We determine the biaxial strain in the (100) plane at which the volume per atom of GaCuSeS (Cc) reaches 19.668 Å³, within 0.070 Å³, using AM05+U calculations in VASP 6.6.1. Calculations are available only at -2.4, -1.2, 0, +1.2 and +2.4 %.

A first run at 0 % returns 19.978 Å³. It is known that stretching a crystal usually gives it more volume. As the result was too high, the search moved to -1.2 % and obtained 19.650 Å³. This value falls within the tolerance, and no further runs are needed.